### Finding the pressure at which Ba2ZrTiO6 (P4/mmm) reaches a target mean nearest-neighbour distance

For Ba2ZrTiO6 (P4/mmm), the aim is to find the pressure at which the mean nearest-neighbour distance comes to 2.180 Å, within 0.002 Å, using rigid-ion Morse calculations in LAMMPS. Within this work, runs are possible at 0, 2.5, 5 and 10 GPa and at no other settings.

The first run, at 5 GPa, gives 2.161 Å. It is known that pressure usually brings the atoms closer together. With the present value too low, the next run therefore uses 2.5 GPa, which yields 2.170 Å. A straight line through the last two runs reaches the target at about −0.3 GPa. The nearest available setting is 0 GPa, and it gives 2.181 Å. The tolerance is satisfied at this point, which concludes the search.